The question is at which biaxial strain in the (0001) plane the density of MgZnSn2O6 (R3) comes to 5.794 g/cm³, within 0.010 g/cm³. It was answered by calculations with PET-OMat-S using UPET. Calculations can be performed only at the following settings: -2, -1, 0, +1 and +2 %.

The search was begun at -1 %, where 6.007 g/cm³ was obtained. Because stretching a crystal usually lowers its density, a value that is too high indicates on which side the next setting should lie. Accordingly, +1 % was tried, with a result of 5.864 g/cm³. A linear estimate from the last two runs places the target near +2.0 %. The run was made at +2 %, the closest setting available, and gave 5.794 g/cm³. The target is thus reached at +2 %, with 5.794 g/cm³.